The aim was to find the biaxial strain in the (0001) plane for which SiC (P6_3mc) has a mean nearest-neighbour distance of 1.8850 Å, to a tolerance of 0.0010 Å. Calculations were carried out with SevenNet-0 in SevenNet. Runs are available at -2.4, -1.6, -0.8 and 0 % and at no other settings.

The first run was performed at 0 % and gave 1.8943 Å. The value obtained so far was too high. Since stretching a crystal usually moves its atoms apart, the next run used −1.6 %, which gave 1.8751 Å. From a linear estimate through the last two runs, the target should be reached at roughly −0.78 %. At −0.8 %, the closest accessible setting, the value was 1.8846 Å. The result is within the tolerance, and no further runs were needed. In total the search took three runs.